**Finding a crystal among crystals of three elements that has the wanted band gap**

Which of these 14 crystals of three elements has a band gap of 5.0 eV, within 0.2 eV? The band gap is calculated with PBE in ABINIT, one candidate at a time. Earlier calculations give the mean nearest-neighbour distance of each candidate, listed below.

| candidate | mean nearest-neighbour distance (Å) |
|---|---|
| NiPtRu2 (P-6m2) | 2.5968 |
| VRuSi (half-Heusler) | 2.4760 |
| SrAl2In2 (Imm2) | 2.9047 |
| Al5GaP6 (P3m1) | 2.3841 |
| Nb4AlC3 (P6_3/mmc) | 2.2869 |
| Li2MgI4 (P-42m) | 2.7764 |
| Al3BN4 (P-43m) | 1.7463 |
| MgCdSe2 (P3m1) | 2.6239 |
| AlAgS2 (I-42d) | 2.3530 |
| LiAsO2 (R-3m) | 2.2082 |
| In2SbP (P-4m2) | 2.6865 |
| NaSbF6 (Fm-3m) | 1.9709 |
| LiGaO2 (R-3m) | 2.0585 |
| KNaPb7 (P3m1) | 3.4154 |

Earlier results for crystals of three elements show that those with a larger mean nearest-neighbour distance mostly have a smaller band gap. This helps decide which candidate to try next.

The search begins with In2SbP, at 0.0 eV.

Too low. We move to a smaller mean nearest-neighbour distance and try NaSbF6 (1.9709 Å), which gives 4.9 eV.

This is the crystal the search was after, found after two runs.